The mean nearest-neighbour distance of Hg2SeS (Cm) as a function of thickness of a film with (010) faces

At which thickness of a film with (010) faces does the mean nearest-neighbour distance of Hg2SeS (Cm) reach 2.4985 Å, within 0.0020 Å? We answered this with calculations using PET-OMAD-S in UPET. Calculations are available only at 4.3, 6.4, 8.5 and 10.6 Å, so the answer is limited to these settings.

The first run, at 4.3 Å, gives 2.4764 Å. With the first run at an extreme setting giving too low a value, there was only one way to go, and 8.5 Å was run next, giving 2.5094 Å.

With the target between the values at 4.3 Å and 8.5 Å, we tried 6.4 Å, between the two, which yields 2.4991 Å. The target, 2.4985 Å, is thus reached within the tolerance after three runs, and the search ends.